Among 13 crystals of three elements, we look for one with a maximum zone-centre phonon frequency without LO shift of 1093.97 cm⁻¹, within 30.00 cm⁻¹. Each candidate is calculated in turn with MACE-MPA-0+D3(BJ) in MACE.

For every candidate, the mean atomic mass is known in advance:

```
candidate                mean atomic mass (u)
SnSiO4 (C2)                             35.13
HfPtS4 (P2/m)                           83.64
WTeSe (P6_3mc)                         130.14
HfTiS4 (P-3m1)                          59.10
KVF3 (cubic perovskite)                 29.41
BeSnS2 (Cm)                             47.96
ZrSn3S8 (P2/m)                          58.65
Sb2Te2Se (R-3m)                        115.54
NaTaS3 (R3c)                            60.02
Mg2N2O7 (C2/m)                          17.15
ZrSiO4 (I-4m2)                          30.55
Sn3Se4S2 (P3m1)                         81.79
Mg3SeS2 (P3m1)                          36.00
```

The choice of candidate follows a pattern seen earlier for crystals of three elements. Where the mean atomic mass is higher, the maximum zone-centre phonon frequency without LO shift is mostly lower.

First comes KVF3, whose maximum zone-centre phonon frequency without LO shift is 481.68 cm⁻¹.

This is too low, so a crystal with a lower mean atomic mass is next: Mg2N2O7, with 17.15 u. It gives 1089.45 cm⁻¹.

This crystal is therefore the one sought, and the search ends after two runs.